Which of 12 crystals of two elements has a volume per atom of 25.53 Å³ within 0.70 Å³? To answer this, candidates were calculated one after another using RPBE+D3(BJ) as implemented in the unnamed code.

For all candidates, the mean atomic mass is available beforehand, as listed below.

| candidate | mean atomic mass (u) |
|---|---|
| ZrB2 (P6/mmm) | 37.6 |
| AlNi3 (Cu3Au type) | 50.8 |
| CaO (rock salt) | 28.0 |
| GaSb (zinc blende) | 95.7 |
| AlN (zinc blende) | 20.5 |
| MgO (rock salt) | 20.2 |
| SiC (zinc blende) | 20.0 |
| CdSe (zinc blende) | 95.7 |
| CdO (rock salt) | 64.2 |
| PbF2 (fluorite) | 81.7 |
| NiO (rock salt) | 37.3 |
| MoP (WC type) | 63.5 |

Previous results for crystals of two elements show a general tendency for the volume per atom to be larger when the mean atomic mass is higher, and candidates were chosen with this in mind.

For ZrB2, taken first, the result is 9.05 Å³. The value lies below the target. The next candidate, GaSb, has a higher mean atomic mass of 95.7 u and yields 25.67 Å³. Its value matches the target of 25.53 Å³ within the tolerance, so this is the crystal being looked for.